The aim was to find the biaxial strain in the (001) plane at which the density of GaInSeS (Pmn2_1) reached 5.198 g/cm³ within 0.020 g/cm³. This was determined from r2SCAN calculations in VASP 6.6.1. The grid of settings comprised -2, -1, 0, +1 and +2 % only.

Starting at 0 %, we obtained 5.024 g/cm³. Because stretching a crystal usually lowers its density, and the result up to that point was too low, -1 % was chosen next. It gave 5.112 g/cm³. A straight line through the last two runs reached the target at about -2.0 %. The nearest available setting was -2 %, which gave 5.201 g/cm³. This agreed with the target of 5.198 g/cm³ within the tolerance, and no more runs were needed after three runs.

In the order of execution, the runs described in this section were as follows.

| strain (%) | density (g/cm³) |
|---|---|
| 0 | 5.024 |
| -1 | 5.112 |
| -2 | 5.201 |